**Lattice parameter c of MgSc2O4 (R3m) as a function of pressure**

For MgSc2O4 (R3m), we searched for the pressure at which the lattice parameter c equals 25.230 Å to within 0.040 Å, using PBEsol as implemented in SIESTA 5.4.2. Only the settings 0, 2.5, 5 and 10 GPa are accessible in these calculations.

The search begins at 10 GPa, with a result of 24.836 Å. At this point the value is too low. It is known that pressure usually shortens the lattice parameters. Following this, we chose 5 GPa, which gives 25.208 Å. With this, the target of 25.230 Å is met within the tolerance, and the search is finished after two runs.